Pressure and the minimum direct gap of AlB3N4 (Imm2)

Calculations with rev-vdW-DF2 in VASP were used to find at which pressure the minimum direct gap of AlB3N4 (Imm2) came to 2.50 eV, within 0.01 eV. No runs were possible at settings other than 0, 1.5, 3 and 4.5 GPa.

The first calculation was done at 0 GPa and gave 2.77 eV. The value from the first run, made at the edge of the available settings, was too high. This left settings on one side only. 3 GPa came next and gave 2.59 eV.

The straight line through the two latest points met the target at about 4.5 GPa. At 4.5 GPa, the nearest available setting, the result was 2.49 eV. This met the target within the tolerance. In all, three runs were made.